# Tuning the mean nearest-neighbour distance of In2SeS (Pm) by strain along [100] under uniaxial stress

We search for the strain along [100] under uniaxial stress that brings the mean nearest-neighbour distance of In2SeS (Pm) to 2.5612 Å, with a tolerance of 0.0006 Å. Each run uses PBE+D3(BJ) in VASP 6.6.1. The choice of settings is limited to -3, -2, -1 and 0 %.

Starting at 0 % gives 2.5687 Å.

So far the result is too high. We know that stretching a crystal usually moves its atoms apart. This points to -2 % as the next setting, which gives 2.5610 Å. This falls within the tolerance. The search is complete after two runs.